**Which of the films with (11-20) faces has the wanted electron affinity**

We search among 16 films with (11-20) faces for one with an electron affinity of 3.493 eV within 0.090 eV, computing one candidate after the other with HSE06 in the unnamed plane-wave code. The structures come from a prior relaxation with r2SCAN.

We start from the band gap of the candidates, which earlier calculations provide and the following table shows.

| candidate | crystal structure | film | band gap (eV) |
|---|---|---|---|
| In4CdSb4S(11-20) | R3m | 9.1 Å | 1.5 |
| Ga2In3As3P2(11-20) | R3m | 8.2 Å | 1.8 |
| ScInN2(11-20) | R-3m | 11.5 Å | 1.3 |
| Al3GaP2N2(11-20) | P3m1 | 7.0 Å | 2.3 |
| Si5C3(11-20) | P3m1 | 6.3 Å | 0.2 |
| CsCrS2(11-20) | R-3m | 7.3 Å | 1.6 |
| CuSiAsS(11-20) | R3m | 7.5 Å | 1.2 |
| Ga2InB2Sb5(11-20) | R3m | 8.2 Å | 0.7 |
| AlGaIn3Sb5(11-20) | R3m | 9.0 Å | 1.3 |
| KYS2(11-20) | R-3m | 4.1 Å | 4.0 |
| SrCaCu2P2(11-20) | P-3m1 | 4.0 Å | 1.6 |
| Zn5Te4Se(11-20) | R3m | 8.5 Å | 2.7 |
| SnPbSe2(11-20) | R-3m | 4.3 Å | 1.8 |
| Al3InBAs5(11-20) | R3m | 5.9 Å | 0.6 |
| MgZn2Cd2Te5(11-20) | R3m | 8.9 Å | 2.6 |
| AlGa4As5(11-20) | R3m | 8.0 Å | 1.7 |

Earlier results for films with (11-20) faces show that those with a larger band gap mostly have a smaller electron affinity. We use this to guide the choice.

A first calculation for Zn5Te4Se(11-20) yields 3.145 eV.

The result falls short of the target. Next comes Al3GaP2N2(11-20), whose band gap is smaller at 2.3 eV, and it yields 3.468 eV.

That matches the target 3.493 eV within the tolerance, and the search stops at this crystal after two runs.